## Screening crystals of two elements for a target elastic constant C33

Out of 11 crystals of two elements, the goal is one with an elastic constant C33 of 174 GPa, within 9 GPa. Candidates are calculated one after another with PET-OMAD-S in UPET. From earlier calculations we already know the mean nearest-neighbour distance of each candidate:

```
candidate  structure  mean nearest-neighbour distance (Å)
NbGe2         P6_222                               2.6583
Cd2Bi       P6_3/mmc                               3.0682
Sc3Hf          P-6m2                               3.1201
Al4C3           R-3m                               1.9667
LiAu2      CdI2 type                               2.6769
ScBe5         P6/mmm                               2.2515
Si13Ge            R3                               2.3538
Si5Pb3           R3m                               2.4873
LiPt         WC type                               2.6224
ScSe       NiAs type                               2.7140
TiCu            R-3m                               2.6565
```

A rule of thumb from earlier work on crystals of two elements: where the mean nearest-neighbour distance is larger, the elastic constant C33 is mostly lower. This guides the choice here.

Starting with LiAu2, the result is 143 GPa. To bring the value up, the next candidate needs a smaller mean nearest-neighbour distance. That is LiPt, with 2.6224 Å, which gives 178 GPa. So this crystal is the one, found after two runs.